Calculations with PBE in Quantum ESPRESSO 7.5 were run to find the strain along [001] under uniaxial stress that brings the volume per atom of V6SiGe (Pm-3) to 13.116 Å³, within 0.010 Å³. Calculations can only be run at -2.4, -1.2, 0, +1.2 and +2.4 %.

Starting at 0 %, the calculation yields 13.229 Å³.

So far the value is too high. Since stretching a crystal usually gives it more volume, the next setting lies on the side that corrects this, and -1.2 % gives 13.177 Å³.

The last two runs, joined by a straight line, point to about -2.6 %. Taking the nearest setting, -2.4 %, gives 13.115 Å³.

Since the result falls within the tolerance of the target, the search ends.